Screening crystals of space group Cmmm by transverse speed of sound

Among 9 crystals of space group Cmmm, we look for a transverse speed of sound of 2.9 km/s with a tolerance of 0.1 km/s. The transverse speed of sound of each candidate is calculated with PBEsol in VASP 6.6.1, one at a time.

The table below lists the mean atomic mass of each candidate, which is already known.

| candidate | mean atomic mass (u) |
|---|---|
| Mg3ZnS2O2 | 29.30 |
| TiSi | 37.98 |
| Al3Ni5 | 46.80 |
| NbBiO4 | 60.98 |
| Nb2WMo | 116.40 |
| NbAl6W | 54.83 |
| Al3Pt5 | 132.04 |
| Al3Pd5 | 76.63 |
| Ca3ZnO4 | 31.20 |

The choice is guided by earlier results for crystals of space group Cmmm. In these, the crystals with a higher mean atomic mass mostly have a lower transverse speed of sound.

The first candidate is Ca3ZnO4. Its transverse speed of sound comes out as 3.7 km/s.

This is too high, so the next candidate should have a higher mean atomic mass. We take Al3Pd5, whose mean atomic mass is 76.63 u. It gives 2.8 km/s.

This matches the target of 2.9 km/s within the tolerance, so this crystal is the one we are looking for.